We want to find, among 10 crystals that contain platinum, one with a maximum zone-centre phonon frequency without LO shift of 193 cm⁻¹ give or take 7 cm⁻¹. Each candidate is calculated in turn using SevenNet with SevenNet-l3i5.

Earlier calculations give the mean nearest-neighbour distance of all candidates, collected in the following table.

```
candidate	structure	mean nearest-neighbour distance (Å)
Al7Co4Pt	Pmmm	2.422
Ni2Pd3PtSi3	Amm2	2.376
FeNiPt2	Pmmm	2.646
MnPtGe	P6_3/mmc	2.608
ZrPt3Si4	Pm	2.490
NiPt4Ge5	P3m1	2.501
Al5NiPt4	P3m1	2.516
PtMo	Pmma	2.754
Hf2NiPtSi2	P2_1/m	2.495
Fe3Pt2	P4/mmm	2.607
```

Earlier results for crystals that contain platinum show that those with a larger mean nearest-neighbour distance mostly have a lower maximum zone-centre phonon frequency without LO shift. This guides which candidate to try next.

The first candidate is Al7Co4Pt, and its maximum zone-centre phonon frequency without LO shift comes out at 420 cm⁻¹.

Too high, so we pick a candidate with a larger mean nearest-neighbour distance. PtMo has 2.754 Å and gives 192 cm⁻¹.

That matches 193 cm⁻¹ within the tolerance, so this crystal is the one, found after two runs.